Finding the biaxial strain in the (001) plane at which Ge (diamond) reaches a given maximum zone-centre phonon frequency without LO shift

Problem: find the biaxial strain in the (001) plane for which the maximum zone-centre phonon frequency without LO shift of Ge (diamond) equals 329.3 cm⁻¹ within a tolerance of 0.2 cm⁻¹. Calculations use Tersoff in LAMMPS 22 Jul 2025. Consider only -1, -0.5, 0, +0.5 and +1 %, since runs at any other setting are not possible here.

The first run, at 0 %, gives 330.0 cm⁻¹. Too high. To learn which way to move, a second run follows at -1 %, giving 338.4 cm⁻¹. Since the step increased the distance to the target, the next setting is +1 %, on the opposite side. It yields 329.2 cm⁻¹. The result is within the tolerance of the target value, so no further run is needed. The search took three runs.